A search among crystals that contain oxygen for a given effective electron mass: progress report

The question is which of 12 crystals that contain oxygen has an effective electron mass of 0.376 mₑ, within 0.020 mₑ. We calculate the effective electron mass with PBEsol in VASP, one candidate at a time. Earlier calculations already give the band gap for every candidate. These values are collected here.

```json
[
  {"candidate": "BaZrPb2O7", "structure": "Imma", "band gap (eV)": 0.549},
  {"candidate": "Rb2CO3", "structure": "P6_3/mcm", "band gap (eV)": 3.817},
  {"candidate": "ScInCu2O4", "structure": "P2/m", "band gap (eV)": 1.372},
  {"candidate": "CaLi2GeO4", "structure": "I-42m", "band gap (eV)": 4.215},
  {"candidate": "NbTlO3", "structure": "Pbcm", "band gap (eV)": 2.904},
  {"candidate": "LaTaSn2O6", "structure": "Pmm2", "band gap (eV)": 0.975},
  {"candidate": "Y2ScAlO6", "structure": "I4/m", "band gap (eV)": 3.362},
  {"candidate": "SrZn3O4", "structure": "R-3m", "band gap (eV)": 1.353},
  {"candidate": "Mg2TiSnO6", "structure": "R3", "band gap (eV)": 3.130},
  {"candidate": "CaTaNbO6", "structure": "F-43m", "band gap (eV)": 1.753},
  {"candidate": "CaGeH2O4", "structure": "I-42d", "band gap (eV)": 4.259},
  {"candidate": "CdGeH2O4", "structure": "Pm", "band gap (eV)": 1.351}
]
```

We let earlier results guide the search. For crystals that contain oxygen, those with a larger band gap have mostly shown a larger effective electron mass.

The first candidate is BaZrPb2O7, and its effective electron mass comes out as 0.257 mₑ. The result is below the target, which points to a crystal with a larger band gap. Next is LaTaSn2O6 (0.975 eV), giving 0.377 mₑ. That matches the target of 0.376 mₑ within the tolerance, and the search ends after two runs.